The question is which of 11 crystals that contain arsenic has a band gap of 0.605 eV, within 0.060 eV. The band gap is calculated one candidate at a time with PBE+D3(BJ) in GPAW. Structural relaxation was done separately, using PBE. The following table gives the mean atomic mass of all candidates. These values were available before the search.

\begin{tabular}{lr}
\hline
candidate & mean atomic mass (u) \\
\hline
Ga3As2P (Imm2) & 65.0 \\
Al3GaAs3P (Cm) & 50.8 \\
InAs (zinc blende) & 94.9 \\
AlAs (wurtzite) & 51.0 \\
AlIn2SbAs2 (I-4m2) & 88.0 \\
Al2Ga5InAs8 (Cm) & 69.8 \\
Al2SbAs (Pmc2\_1) & 62.7 \\
In6SbAsP2N2 (P3m1) & 81.3 \\
ZnGeAsP (I2\_12\_12\_1) & 61.0 \\
RbHg4As3 (P4/mmm) & 139.1 \\
InBSbAs (P3m1) & 80.6 \\
\hline
\end{tabular}

The choice of candidates follows a trend seen in earlier results for crystals that contain arsenic. In these, a higher mean atomic mass usually comes with a smaller band gap.

First, Al3GaAs3P is calculated. The result is 1.416 eV.

This is too high. A crystal with a higher mean atomic mass is next: In6SbAsP2N2, with 81.3 u. It gives 0.000 eV.

The target is estimated at a mean atomic mass of about 68.3 u by a straight line through the last two points, and Al2Ga5InAs8, with 69.8 u, is the closest remaining choice. It gives 0.224 eV.

This is too low. A crystal with a lower mean atomic mass is next: AlAs, with 51.0 u. It gives 1.708 eV.

A straight line through the last two results puts the target at a mean atomic mass of about 65.0 u. Of the crystals left, Ga3As2P comes nearest with 65.0 u, and it gives 0.643 eV.

This crystal meets the requirement. The search ends after five runs.